Among 12 crystals that contain tungsten, one with a phonon-limited resistivity at 300 K of 8.7 μΩ cm is sought. The tolerance is 0.8 μΩ cm. Candidates are calculated one after the other with r2SCAN in the unnamed plane-wave code.

The Fermi velocity of every candidate is known from earlier calculations. It is listed below.

| candidate | mean Fermi velocity (×10⁵ m/s) |
|---|---|
| AlWC2 (P-6m2) | 8.3 |
| Nb2W (I4/mmm) | 5.4 |
| TaWN2 (Imm2) | 5.5 |
| TaNb2W (Heusler) | 6.3 |
| TaWC (P3m1) | 7.0 |
| Ta3W (Fm-3m) | 6.4 |
| VW (Cmmm) | 5.0 |
| TiTaRuW (F-43m) | 4.7 |
| TaWMo2 (Heusler) | 7.5 |
| WGe2 (I4/mmm) | 4.7 |
| TaNb2W (F-43m) | 6.2 |
| NbWMo2 (F-43m) | 7.6 |

Earlier results cover crystals that contain tungsten. In them, a lower phonon-limited resistivity at 300 K usually accompanies a higher Fermi velocity. That trend guides which candidate comes next. The search starts with TaWN2. The result is 25.7 μΩ cm. This lies above the target. The search moves to a higher Fermi velocity. The candidate is AlWC2 (8.3 ×10⁵ m/s), and it gives 8.8 μΩ cm. Result for AlWC2: 8.8 μΩ cm. It meets the target. The search needed two runs.